To determine the strain along [100] under uniaxial stress at which Ga2PN (P-4m2) attains a density of 5.05 g/cm³, within 0.01 g/cm³, a series of SCAN calculations was carried out in VASP. Only the settings -3.6, -2.4, -1.2 and 0 % can be examined, as the runs are restricted to these values.

The search begins at 0 %, where the value is 4.95 g/cm³. Because stretching a crystal usually lowers its density, a result that is too low points to the side of the range where -2.4 % lies, and the run at that setting gave 5.01 g/cm³.

A straight line through the last two results reaches the target at about -4.0 %. The nearest available setting is -3.6 %, which gives 5.04 g/cm³. This lies within the tolerance, and the search ended there.

All runs mentioned in the preceding account are summarized below in their original order.

| strain (%) | density (g/cm³) |
|---|---|
| 0 | 4.95 |
| -2.4 | 5.01 |
| -3.6 | 5.04 |